# Adjusting biaxial strain in the (001) plane to reach a chosen band gap in HfO2 (rutile)

The question addressed is which biaxial strain in the (001) plane gives HfO2 (rutile) a band gap of 3.97 eV to within 0.02 eV. The answer comes from a series of TPSS calculations in VASP. The geometries entering the workflow had already been relaxed using PBE, not the method of the property calculations. Calculations are limited to a fixed set of settings, namely 0, +1.2, +2.4 and +3.6 %.

Starting at 0 %, the workflow obtains 4.02 eV.

With the starting setting at the edge of what is available and its result above the target, the search can only proceed in one direction. It moves to +1.2 %, where the calculation returns 3.94 eV. Because the results for the neighbouring settings 0 % and +1.2 % bracket the target of 3.97 eV without either lying within the tolerance, no setting is selected. The nearer one is +1.2 %, which gives 3.94 eV. A straight line through both results meets the target at approximately +0.7 %.